Among 14 crystals of space group Cm, the search looks for a band gap of 1.56 eV, within 0.09 eV. Each candidate receives its own calculation with HSE06@PBE in GPAW 26.7.0. The crystal structures come from an earlier relaxation with a different method, r2SCAN.

Below, the table shows the mean atomic mass of each candidate, available beforehand.

```
candidate       mean atomic mass (u)
Al3GaIn2As6                    69.15
Zn4TeSe2S                      72.39
Cd4TeSe2S                      95.91
HfAl2MoO8                      38.03
Cd3Se2S                        87.87
Zn4TeS3                        60.66
Al3Ga3Sb2As4                   69.44
MgZrO3                         32.71
Cd6TeSeS4                      84.11
Al3GaIn2Sb2As4                 76.96
ZnCd5SeS5                      72.23
Zn4Cd2Te3S3                    80.44
AlGaIn4N6                      53.34
Cd6Se5S                        91.78
```

In earlier results for crystals of space group Cm, the band gap is mostly smaller when the mean atomic mass is higher. The candidates are chosen with this in mind. The first result, for Cd4TeSe2S, is 1.06 eV. The result falls short of the target. The search moves to a lower mean atomic mass and takes Cd3Se2S (87.87 u), which gives 1.50 eV. The search ends with Cd3Se2S, which gives 1.50 eV and so meets the target of 1.56 eV. It took two runs.